We searched for the biaxial strain in the (0001) plane that brought the density of GaInTeSe (R3m) to 5.133 g/cm³, within 0.020 g/cm³, using RPBE+D3 calculations in GPAW 26.7.0. Only the settings -2.4, -1.2, 0, +1.2 and +2.4 % were accessible to the calculations.

Starting at -1.2 %, the calculation returned 5.367 g/cm³. The next setting followed from physics: stretching a crystal usually lowers its density. As the value was too high, we ran 0 %, which gave 5.287 g/cm³. A straight line through the last two runs reached the target at about +2.3 %. The nearest available setting was +2.4 %, which gave 5.142 g/cm³. This result, 5.142 g/cm³ at +2.4 %, met the target, and the search was complete after three runs.